### Screening crystals that contain sulfur for a target minimum direct gap

Using Quantum ESPRESSO 7.5 with PBE, the workflow calculates the minimum direct gap of 16 crystals that contain sulfur one by one until it finds a value of 0.935 eV, within 0.070 eV. The mean atomic mass of every candidate is already known and is listed in the table below.

```json
[
  {"candidate": "CaS (zinc blende)", "mean atomic mass (u)": 36.07},
  {"candidate": "MgZnCd2S4 (Pmmm)", "mean atomic mass (u)": 55.34},
  {"candidate": "Zn2PbSeS2 (P3m1)", "mean atomic mass (u)": 80.18},
  {"candidate": "AlGaCu2S4 (I-4)", "mean atomic mass (u)": 44.00},
  {"candidate": "Zn2HgS3 (P6_3mc)", "mean atomic mass (u)": 71.25},
  {"candidate": "Pb6SeS5 (P-3m1)", "mean atomic mass (u)": 123.54},
  {"candidate": "Na4SnS4 (P-42_1c)", "mean atomic mass (u)": 37.66},
  {"candidate": "CdHgC2S6 (R-3)", "mean atomic mass (u)": 52.94},
  {"candidate": "ZnGa4HgS8 (C2)", "mean atomic mass (u)": 57.24},
  {"candidate": "Cu2Ag2SO (Cmm2)", "mean atomic mass (u)": 65.15},
  {"candidate": "Sn4SeS7 (R3m)", "mean atomic mass (u)": 64.85},
  {"candidate": "Zn2Hg2SeS3 (P3m1)", "mean atomic mass (u)": 88.39},
  {"candidate": "Zn3Cd2Se2S3 (R3m)", "mean atomic mass (u)": 67.51},
  {"candidate": "Mg4ZnS5 (I4/m)", "mean atomic mass (u)": 32.29},
  {"candidate": "La2SnPbS6 (I4/m)", "mean atomic mass (u)": 79.61},
  {"candidate": "Y2CdS4 (spinel)", "mean atomic mass (u)": 59.78}
]
```

The choice is guided by earlier results for crystals that contain sulfur, where the minimum direct gap is mostly smaller when the mean atomic mass is higher.

The search starts with MgZnCd2S4, and the calculation gives 0.354 eV. Since the result lies below the target, a crystal with a lower mean atomic mass is taken next: Na4SnS4, at 37.66 u, which gives 2.057 eV. From the last two points, a linear estimate suggests a mean atomic mass of roughly 49.31 u. The candidate nearest to this is CdHgC2S6, with 52.94 u, and its result is 0.893 eV. Since the result lies within the tolerance around the target of 0.935 eV, this crystal is the one sought, and the search is complete.